### Finding a crystal with a chosen band gap among crystals of space group Cm

The question is which of 15 crystals of space group Cm has a band gap of 1.35 eV, within 0.05 eV. The band gap is calculated for one candidate at a time with HSE06 in VASP 6.6.1. Relaxation of the structures was done separately, with PBE+D3(BJ).

The mean atomic mass of each candidate is already known. The table lists it.

| candidate | mean atomic mass (u) |
|---|---|
| ZrHfSe2S2 | 82 |
| Bi2Sb2Te3S3 | 114 |
| W2MoSe3S3 | 89 |
| ScBi2SbTe6 | 135 |
| In4Te2SeS | 103 |
| W3Se2S4 | 93 |
| W3MoS8 | 75 |
| Sn4Se3S5 | 73 |
| WMoSeS3 | 76 |
| Bi3SbTe6 | 151 |
| Sb4Te3S3 | 97 |
| In6Te5S | 113 |
| W3SeS5 | 88 |
| WMoTe4 | 132 |
| Sn2Te3Se | 117 |

This search draws on earlier results for crystals of space group Cm. In those, the band gap was mostly smaller when the mean atomic mass was higher. The next candidate is chosen accordingly.

1. The search starts with Sn2Te3Se. The result is 0.00 eV.
2. The result falls short. Next comes Sn4Se3S5, with a lower mean atomic mass of 73 u. The calculation gives 1.57 eV.
3. This is above the target. The next candidate should have a higher mean atomic mass. The choice is ZrHfSe2S2 (82 u), which gives 1.15 eV.
4. The last two results, joined by a straight line, suggest a mean atomic mass of about 78 u. Among those left, WMoSeS3 (76 u) is closest, and it gives 1.38 eV.

With this result the search is complete after four runs. This crystal is the answer.